The question addressed here is what biaxial strain in the (001) plane gives Si2Ge (I-4m2) a mean nearest-neighbour distance of 2.392 Å, within 0.001 Å. It is answered by a sequence of PBEsol calculations in GPAW. Calculations are available only at the following settings: -1, -0.5, 0, +0.5 and +1 %.

The search begins at 0 %, where the result is 2.382 Å. So far the result is too low. It is known that stretching a crystal usually moves its atoms apart. The search therefore moves to +1 %, which yields 2.392 Å. This value meets the target of 2.392 Å within the tolerance, which concludes the search.